**Identifying a crystal with a target band gap among crystals that contain scandium**

Which of 11 crystals that contain scandium has a band gap of 2.8 eV, within 0.1 eV? We calculated the band gap with PBE in VASP, one candidate at a time. Earlier calculations provide the mean nearest-neighbour distance for all candidates, as summarised below.

| candidate | structure | mean nearest-neighbour distance (Å) |
|---|---|---|
| ScAlN2 | P-6m2 | 2.0466 |
| ScAl4GaN6 | P3m1 | 1.9257 |
| SrScCuS3 | Cmcm | 2.4754 |
| ScInN2 | P-4m2 | 2.1326 |
| ScInGe2O7 | C2 | 1.8327 |
| ScRuBi2O6 | R3 | 2.1302 |
| ScZnAu | P6_3/mmc | 2.7418 |
| La2ScFeO6 | R-3 | 2.0792 |
| ScVGe4 | F222 | 2.6697 |
| CaSc2Si2 | P4mm | 2.6999 |
| Mg2ScTaO6 | Pmm2 | 1.9274 |

Earlier results for crystals that contain scandium show that those with a larger mean nearest-neighbour distance mostly have a smaller band gap. This trend was used to guide the choice among the candidates.

For La2ScFeO6, the first candidate, the calculation yields 0.5 eV.

As the result falls short of the target, we turned to a crystal with a smaller mean nearest-neighbour distance, namely ScInGe2O7 (1.8327 Å), which yields 2.8 eV.

The result lies within the tolerance, and this crystal is therefore the one sought.